Here we go through 11 crystals that contain strontium, calculating the band gap of one at a time with r2SCAN in the unnamed code, until one reaches 4.64 eV within 0.20 eV. From earlier calculations, the candidates have the following formation energies.

| candidate | formation energy (eV/atom) |
|---|---|
| Sr4ZrHfTi2O12 (Pmm2) | −3.51 |
| Sr3Zr2O7 (I4/mmm) | −3.46 |
| SrCaZrSnO6 (F-43m) | −2.95 |
| BaSrTiNbO6 (P4/nmm) | −3.28 |
| Sr2HfSnO6 (I4/m) | −3.08 |
| Sr2Ca2Sb2O (Imm2) | −1.82 |
| SrCaZr2O6 (Cmmm) | −3.54 |
| SrO2 (Cmcm) | −2.04 |
| SrReTeO6 (P312) | −1.82 |
| SrIn2 (P6_3/mmc) | −0.63 |
| Sr2ZnPd2 (C2/c) | −0.61 |

Earlier results for crystals that contain strontium show that those with a higher formation energy mostly have a smaller band gap. This guides the choice of candidates.

1. The first candidate is Sr2ZnPd2, and its band gap comes out as 0.00 eV.
2. Too low, so we pick a lower formation energy. For Sr2HfSnO6, with −3.08 eV/atom, we get 4.96 eV.
3. From the last two results, a linear estimate suggests a formation energy of about −2.92 eV/atom. We take SrCaZrSnO6, the nearest remaining crystal at −2.95 eV/atom, and get 4.74 eV.

So this is the crystal that matches the target of 4.64 eV, and the search ends.